## Screening of crystals of space group P3m1 for a target elastic constant C33

This section searches 15 crystals of space group P3m1 for an elastic constant C33 of 126.69 GPa within 10.00 GPa, calculating one candidate at a time with MACE-MPA-0 in MACE.

The following table lists the candidates together with their mean nearest-neighbour distance, taken from earlier calculations.

```
candidate,mean nearest-neighbour distance (Å)
TiTa2Co8Mo,2.48
Hf5NbC3N3,2.27
GaIn2Sb3,2.78
Al5InPN5,1.94
Ge2SnTeSe2,2.79
TaMo5N6,1.99
ZrNbCrN3,2.16
In8Sb3As3P2,2.69
Co3Cu2Ru,2.51
Cu5AuI6,2.64
LaAlAsP,2.55
InCuAu,2.69
LiSbSe2,2.67
GaAlSb2,2.69
CeLuO3,2.27
```

Earlier results for crystals of space group P3m1 show that those with a larger mean nearest-neighbour distance mostly have a lower elastic constant C33. This guides the choice of the next candidate.

The first calculation, for LiSbSe2, yields an elastic constant C33 of 32.83 GPa. The result falls short of the target. The next candidate is therefore Co3Cu2Ru, whose mean nearest-neighbour distance is smaller at 2.51 Å. Its result is 330.18 GPa. A straight line through the last two results places the target at a mean nearest-neighbour distance of about 2.62 Å. Of the remaining candidates, Cu5AuI6 comes nearest (2.64 Å), and it gives 66.51 GPa. The last two results, connected by a straight line, point to a mean nearest-neighbour distance of about 2.61 Å. The next candidate is therefore LaAlAsP, whose mean nearest-neighbour distance of 2.55 Å is closest. Its result is 100.61 GPa. No match was found. The mean nearest-neighbour distance of the wanted crystal should fall between 2.51 Å and 2.55 Å, judging by the results so far and the guiding rule, and no candidate left untried lies in that interval. Among the crystals computed in four runs, LaAlAsP came closest, with 100.61 GPa.